**Strain along [0001] under uniaxial stress as a control on the uniaxial stress of Rh (hcp)**

Using GFN1-xTB in tblite 0.8.0, we look for the strain along [0001] under uniaxial stress that brings the uniaxial stress of Rh (hcp) to -0.64 GPa, allowing a tolerance of 0.10 GPa. It should be kept in mind that the calculations were restricted to -1, -0.5, +0.5 and +1 %.

The first run, at +0.5 %, gives 0.64 GPa. The current value is too high, and the physics offers a clear guide here: more stretching needs more tensile stress. Following this, the search turns to -0.5 %, where the value is -0.65 GPa. With the result now inside the tolerance, the search ends. It required two runs in all.